The aim was to find which of 9 crystals of two elements had a volume per atom of 10.6 Å³, within 0.4 Å³. The volume per atom was calculated for one candidate at a time with PBEsol in VASP 6.6.1. For all candidates the mean atomic mass was known in advance:

```
candidate    structure  mean atomic mass (u)
SiGe         NiAs type                  50.4
InTe         rock salt                 121.2
AlAu              Pnma                 112.0
Mo4N3           I4/mmm                  60.8
Fe7Co             Cmmm                  56.2
MgC2            rutile                  16.1
Fe2Co              R32                  56.9
PtSe            P4_2/m                 137.0
PtGe       zinc blende                 133.9
```

Previous results for crystals of two elements indicated that the volume per atom mostly rose with the mean atomic mass, those with a higher mean atomic mass having a larger volume per atom. The search followed this. The calculation for Fe2Co, taken first, gave 9.8 Å³. Since the value fell short of the target, Mo4N3, with its higher mean atomic mass of 60.8 u, was taken next, giving 10.8 Å³. This crystal met the target within the tolerance, so the search ended here.